This section describes a search among 10 crystals of space group Amm2 for a density of 6.24 g/cm³, allowing 0.30 g/cm³. Candidates are calculated one at a time with LDA in the unnamed code. The known values of the mean atomic mass for all candidates are collected in the table below.

\begin{tabular}{lr}
\hline
candidate & mean atomic mass (u) \\
\hline
Ta3Nb2N5 & 79.87 \\
BaTaNb2O6 & 60.01 \\
LiAlTe2 & 72.28 \\
NaTaO3 & 50.39 \\
CaMg5GeSnO2 & 38.49 \\
LiTaO3 & 47.18 \\
Hf2Ta3N5 & 96.99 \\
In2Cu3Au3 & 126.40 \\
SrTaNb2O6 & 55.04 \\
CaTaNb2O6 & 50.28 \\
\hline
\end{tabular}

To guide the choice, we rely on earlier results for crystals of space group Amm2: in these, a higher mean atomic mass is mostly found together with a higher density.

We begin with Ta3Nb2N5, whose density comes out at 12.69 g/cm³. Too high. Following the rule of thumb, we move to a lower mean atomic mass and calculate LiTaO3 (47.18 u), which gives 6.57 g/cm³. The result lies above the target, and we therefore turn to a crystal with a lower mean atomic mass: CaMg5GeSnO2, whose mean atomic mass is 38.49 u. It gives 4.01 g/cm³. Here the search stops with no hit. The rule behind the search, applied to the results gathered so far, calls for a mean atomic mass between 38.49 u and 47.18 u. No candidate left untried lies between these bounds. The best result obtained is still that of LiTaO3, which gave 6.57 g/cm³.